Calculations with TASK in GPAW 26.7.0 are used to determine the pressure at which K2S (antifluorite) has a band gap of 5.40 eV, to within 0.03 eV. Before these calculations, the crystal structures had been relaxed with PBEsol. No settings other than 0, 1.5, 3 and 6 GPa were considered in the runs.

A first calculation at 0 GPa gives a value of 5.14 eV. A value that is too low at the very end of the range leaves only one direction open. The search accordingly moves to 1.5 GPa, where the result is 5.32 eV. That moved toward the target without reaching it. Continuing in the same direction to 3 GPa gives 5.46 eV. The settings 1.5 GPa and 3 GPa are neighbours in the available range, and the target of 5.40 eV lies between their results, yet neither result falls within the tolerance. The closest is 3 GPa, with 5.46 eV. A straight line between the two results would reach the target at about 2.4 GPa.